Screening crystals of space group P3m1 for a target band gap

Which of 9 crystals of space group P3m1 has a band gap of 0.64 eV, within 0.03 eV? The band gap is calculated with PBEsol in GPAW 26.7.0, one candidate at a time. The geometries come from an earlier relaxation with LDA.

Each candidate's mean atomic mass is known beforehand, as listed below.

\begin{tabular}{lr}
\hline
candidate & mean atomic mass (u) \\
\hline
Cd2TeSe & 107.8 \\
Ga3CoAu & 93.0 \\
InAlN2 & 42.5 \\
ScInN2 & 46.9 \\
CoPtIr & 148.7 \\
MgZn2CdO4 & 41.4 \\
Zn3CoAu & 90.4 \\
SnGeSiC & 57.9 \\
Si5SnC6 & 27.6 \\
\hline
\end{tabular}

Guide for crystals of space group P3m1, from earlier results: a higher mean atomic mass mostly comes with a smaller band gap.

The first candidate is CoPtIr. Its band gap comes out at 0.00 eV. The result falls short, so the search moves to a lower mean atomic mass: Zn3CoAu (90.4 u) yields 0.00 eV. Too low, so next is Si5SnC6, with its lower mean atomic mass (27.6 u). It comes out at 0.66 eV. This crystal is the one looked for, found after three runs.